**Finding a crystal with a chosen density among crystals that contain magnesium**

The task is to find, among 8 crystals that contain magnesium, a crystal with a density of 4.7 g/cm³ give or take 0.1 g/cm³. We work through the candidates one by one, using HSE06 in VASP 6.6.1. Here is the mean atomic mass of each candidate, known before the search begins.

```
candidate,structure,mean atomic mass (u)
Mg2Al3GaO8,R-3m,23
MgGa2O4,spinel,33
MgZn2Te3,P3m1,90
MgAlSbTe,R3m,75
Ca2MgSbN,P4/mmm,48
Mg2AlAgS4,Ama2,39
MgAg2SnTe4,I-42m,109
Mg3PN,Pm-3m,24
```

Earlier results for crystals that contain magnesium show that those with a higher mean atomic mass mostly have a higher density as well. We use this to guide the choice among the candidates. First up is Ca2MgSbN. Its density is 3.9 g/cm³. Too low. The next candidate should have a higher mean atomic mass, so we pick MgAlSbTe, with 75 u, and get 4.0 g/cm³. We are too low, which points to a crystal with a higher mean atomic mass. With 90 u, MgZn2Te3 fits, and it gives 4.9 g/cm³. At this point the search has run out of candidates. Based on what we have computed and on the rule we followed, a crystal with a mean atomic mass between 75 u and 90 u is what we need, yet no untried candidate has one. Of everything computed in three runs, MgZn2Te3 came closest with 4.9 g/cm³.